This section determines, by PET-OMAD-S+D3(BJ) calculations in UPET, the strain along [001] under uniaxial stress that brings the mean nearest-neighbour distance of TaP (I4_1md) to 2.480 Å with a tolerance of 0.001 Å. It should be borne in mind that the workflow permits runs at -2, -1, 0, +1 and +2 % alone.

Run one is made at 0 % and gives 2.485 Å. It is known that stretching a crystal usually moves its atoms apart. With the present value too high, the search therefore moves to -2 %, which returns 2.475 Å.

On a linear estimate from the two most recent runs, the target lies near -1.0 %. A run at -1 %, the nearest available setting, gives 2.480 Å. This falls within tolerance, so the search is complete after three runs.